# The volume per atom of Ge3Sn (R3m) as a function of strain along [0001] under uniaxial stress

At which strain along [0001] under uniaxial stress does the volume per atom of Ge3Sn (R3m) reach 25.46 Å³, within 0.03 Å³? I answer this question with calculations using PBEsol in GPAW. Calculations are available only at the following settings: -2, -1, 0, +1 and +2 %.

A first calculation at +2 % yields 26.09 Å³. The search has so far produced a value that is too high. As stretching a crystal usually gives it more volume, the setting to try next is +1 %. Its result is 25.93 Å³.

Drawing a straight line through the two most recent points, I expect the target at about -1.9 %. The nearest setting I can use is -2 %, giving 25.46 Å³. With this result inside the tolerance, no further runs are needed. The search took three runs.